Screening crystals of space group Pa-3 by Young's modulus

The target is a Young's modulus of 440 GPa, within 10 GPa, among 9 crystals of space group Pa-3. Each candidate's Young's modulus is calculated in turn with LDA in SIESTA. Previous calculations provide the mean nearest-neighbour distance for all candidates, as follows:

| candidate | mean nearest-neighbour distance (Å) |
|---|---|
| RuO2 | 1.9627 |
| RuS2 | 2.2468 |
| WS2 | 2.3868 |
| ZrTe2 | 2.8894 |
| PtTe2 | 2.7202 |
| ZrSe2 | 2.6794 |
| TiSe2 | 2.5606 |
| HfSe2 | 2.6512 |
| PtS2 | 2.3881 |

Among crystals of space group Pa-3, a larger mean nearest-neighbour distance has mostly gone with a lower Young's modulus in earlier results. That guided the choice here. HfSe2 comes first. The calculation gives 95 GPa. Since the value is too low, the next choice is RuS2, whose mean nearest-neighbour distance is smaller at 2.2468 Å. The result is 337 GPa. The result is below the target, so I took RuO2, with a smaller mean nearest-neighbour distance of 1.9627 Å. It gives 442 GPa. That meets the target of 440 GPa, and the search stops after three runs.